## Finding the strain along [010] under uniaxial stress that gives CeSi (Pnma) a chosen mean nearest-neighbour distance

The strain along [010] under uniaxial stress is varied until the mean nearest-neighbour distance of CeSi (Pnma), calculated with PBEsol in VASP, lies within 0.001 Å of 2.709 Å. Calculations are available only at -1.6, -0.8, 0, +0.8 and +1.6 %.

The search starts at 0 %, which gives 2.721 Å. -1.6 % comes next and gives 2.709 Å. It was chosen because the value so far is too high and stretching a crystal usually moves its atoms apart. That is close enough to 2.709 Å. The search needed two runs in all.